Locating the biaxial strain in the (10-10) plane at which KCa4AsO3 (P-6m2) reaches a set volume per atom

The question for KCa4AsO3 (P-6m2) is which biaxial strain in the (10-10) plane gives a volume per atom of 23.57 Å³ within 0.05 Å³. Runs with PBE in VASP settle it. The available runs cover -3, -2, -1 and 0 % and no other settings.

We start at -1 % and obtain 24.21 Å³. So far the result is too high. It is known that stretching a crystal usually gives it more volume. This points to -2 % as the next setting, which yields 23.90 Å³.

From the last two runs, a linear estimate gives -3.1 %. At -3 %, the closest available setting, the result is 23.58 Å³. With this, the target is met and the search is complete.

The table below lists all runs described above, in the order in which they were made.

```
strain (%)  volume per atom (Å³)
-1                         24.21
-2                         23.90
-3                         23.58
```